Task: find the biaxial strain in the (001) plane at which the in-plane stress of Al2InNi (P2/m) reaches 1.30 GPa, within 0.30 GPa. Each trial is a PET-OMAD-S calculation in UPET. Keep in mind that calculations are possible at -2.4, -1.2, +1.2 and +2.4 % only.

The first run, at +2.4 %, gives 2.50 GPa.

So far the result is too high, and it is known that more stretching needs more tensile stress. The search therefore continues with +1.2 % and obtains 1.33 GPa. The target of 1.30 GPa is now met within the tolerance, and the search is complete.